We search 15 crystals that contain tantalum for a shear modulus of 52.92 GPa, with a tolerance of 5.00 GPa, calculating one candidate at a time with PET-OMAD-S in UPET.

Earlier calculations give the formation energy of each candidate, as listed in the table below.

\begin{tabular}{lrr}
\hline
candidate & structure & formation energy (eV/atom) \\
\hline
TaW3Si8 & P2/m & -0.4532 \\
Ta5MoN6 & Pmm2 & -1.2319 \\
Ta3V & Fm-3m & 0.0441 \\
TaVAl6 & Cmmm & -0.2848 \\
Ta3Nb2VN6 & P321 & -1.2900 \\
TaNbC2 & C2 & -0.6633 \\
TaPd2 & Immm & -0.5020 \\
TaVN2 & P31m & -1.2306 \\
TiTaC2 & R-3m & -0.8816 \\
TiTa2WSi4Ge4 & C222 & -0.3906 \\
TaMo & CsCl type & -0.1710 \\
TaNbSi2Ge2 & Cm & -0.4057 \\
Ta2Nb2CN & P3m1 & -0.7839 \\
TaNbN2 & Pmc2\_1 & -0.9143 \\
TaW2Mo & P4/mmm & -0.0562 \\
\hline
\end{tabular}

Among crystals that contain tantalum, a higher formation energy has mostly gone with a lower shear modulus in earlier results. This helps us decide which candidate to try.

The search begins with Ta5MoN6, for which the result is 196.96 GPa.

Since the value is too high, we try Ta3V, whose formation energy is higher at 0.0441 eV/atom. The result is 23.07 GPa.

A linear estimate from the last two results suggests a formation energy of about −0.1749 eV/atom. Among those left, TaMo is nearest, with −0.1710 eV/atom. Its result is 53.22 GPa.

That matches the target of 52.92 GPa within the tolerance, and the search is complete after three runs.